Which of 15 crystals that contain lead has a minimum direct gap of 2.0 eV, within 0.1 eV? I calculate the minimum direct gap with r2SCAN in the unnamed plane-wave code, one candidate at a time. The table gives the formation energy of each candidate, taken from earlier calculations.

```json
[
  {"candidate": "Cd4PbS5", "structure": "C2/m", "formation energy (eV/atom)": -0.7298},
  {"candidate": "BaZr2PbO6", "structure": "Pmm2", "formation energy (eV/atom)": -3.1493},
  {"candidate": "SiSnPb2P4", "structure": "I-4", "formation energy (eV/atom)": 0.0168},
  {"candidate": "HfSnPb2O6", "structure": "Pmm2", "formation energy (eV/atom)": -2.1637},
  {"candidate": "Zr2SnPbO6", "structure": "Pmm2", "formation energy (eV/atom)": -2.6578},
  {"candidate": "Tl2PbO3", "structure": "Cmcm", "formation energy (eV/atom)": -0.7533},
  {"candidate": "Sr2HfPbO6", "structure": "Fm-3m", "formation energy (eV/atom)": -2.7221},
  {"candidate": "ZnPb2Te2Se", "structure": "I4/mmm", "formation energy (eV/atom)": -0.4012},
  {"candidate": "Ba4Zr5PbO15", "structure": "Cmmm", "formation energy (eV/atom)": -3.4111},
  {"candidate": "ScPb2SbO6", "structure": "Fm-3m", "formation energy (eV/atom)": -2.0471},
  {"candidate": "Zn5PbTe5S", "structure": "P3m1", "formation energy (eV/atom)": -0.5175},
  {"candidate": "ScTaPb2O6", "structure": "Amm2", "formation energy (eV/atom)": -2.5835},
  {"candidate": "ZrSnPb2O6", "structure": "Pmm2", "formation energy (eV/atom)": -2.1381},
  {"candidate": "Cd2Pb2Te3Se", "structure": "P3m1", "formation energy (eV/atom)": -0.4572},
  {"candidate": "BaSn2PbO6", "structure": "P4/mmm", "formation energy (eV/atom)": -2.0042}
]
```

Earlier results for crystals that contain lead show that those with a higher formation energy mostly have a smaller value of minimum direct gap. I use this to choose the next candidate.

The search begins with Ba4Zr5PbO15. Its minimum direct gap is 3.9 eV.

That is too high, so I take a crystal with a higher formation energy next: BaSn2PbO6, whose formation energy is −2.0042 eV/atom. It gives 2.6 eV.

The result is above the target. Next is Cd4PbS5, with a higher formation energy of −0.7298 eV/atom, which gives 2.0 eV.

This is the crystal I was looking for, so the search ends here.